**PdGeO2 (R-3m): the biaxial strain in the (0001) plane at which a target density of states near the Fermi level is reached**

For PdGeO2 (R-3m), the biaxial strain in the (0001) plane is to be found at which the density of states near the Fermi level comes to 0.65 states/eV per atom, with a tolerance of 0.01 states/eV per atom. The runs are done with r2SCAN in VASP 6.6.1. All structures had been relaxed beforehand, with PBEsol. The runs are restricted to -2.4, -1.2, 0, +1.2 and +2.4 %.

First, 0 % is tried. This gives 0.59 states/eV per atom. This is too low, and with one run it is not yet known which way to go. A second run is made at -2.4 %, giving 0.65 states/eV per atom. The result lies close enough to the target, and no further runs are needed. In total, two runs were made.